At what strain along [010] under uniaxial stress does the volume per atom of Al3GaAs3P (Cm) reach 22.20 Å³ within 0.01 Å³? Runs with PET-MAD-S 1.6 in UPET settle this. Calculations are available only at -0.8, 0, +0.8 and +1.6 %, so the answer must be chosen from these settings.

A first calculation at +0.8 % yields 22.38 Å³. Because stretching a crystal usually gives it more volume, a value that is too high calls for a move to 0 %. That setting gives 22.28 Å³. The last two points, joined by a straight line, meet the target at roughly −0.64 %. The closest available setting is −0.8 %, with a result of 22.19 Å³. This meets the target of 22.20 Å³ within the tolerance, and no further runs are needed.